Finding the pressure that gives Si7Sn3C2 (P3m1) a chosen mean nearest-neighbour distance

Suppose we need the mean nearest-neighbour distance of Si7Sn3C2 (P3m1) to be 2.2097 Å, within 0.0030 Å. We find the pressure that achieves this by calculating with PBEsol in VASP 6.6.1 at one setting after another. The calculations can only be run at the following settings: 0, 2, 4, 6 and 8 GPa.

A first run at 0 GPa returns 2.2531 Å.

The result so far is too high. Since pressure usually brings the atoms closer together, the next setting should lie on the side that corrects this, so we ran 4 GPa, which gave 2.2235 Å.

A linear estimate from the last two runs puts the target at roughly 5.9 GPa. The nearest setting available is 6 GPa, and the run there yields 2.2110 Å.

At 6 GPa we get 2.2110 Å, close enough to 2.2097 Å, so the search ends after three runs.